Aim: among 11 crystals that contain iron, find one with a degree of spin polarisation near the Fermi level of 42 %, within 2 %. Candidates are calculated one by one with r2SCAN in the unnamed plane-wave code.

Values of mean nearest-neighbour distance for the candidates come from earlier calculations and are given below.

```
candidate             mean nearest-neighbour distance (Å)
InFeAgPd (F-43m)                                   2.7720
FePd3 (Cu3Au type)                                 2.7302
FePbO2 (P4/mmm)                                    2.4151
FeMo (CsCl type)                                   2.6134
FeCu3 (Cu3Au type)                                 2.5577
FeCo3 (Cu3Au type)                                 2.5015
SrFeO2 (P4/mmm)                                    2.3796
FeNi (P4/mmm)                                      2.5063
ZnFeO2 (P4/mmm)                                    2.1153
MnFe2Co2NiPdPt (R3m)                               2.4946
Fe5Co3Ni2 (Cmmm)                                   2.4431
```

In earlier results for crystals that contain iron, the degree of spin polarisation near the Fermi level was mostly lower where the mean nearest-neighbour distance was larger. This rule, limited to crystals that contain iron, informs the selection.

Starting with FePbO2, the result is 92 %. Too high. The next candidate should have a larger mean nearest-neighbour distance, so InFeAgPd (2.7720 Å) is tried. It gives 42 %. That result meets the target of 42 %, and the search stops after two runs.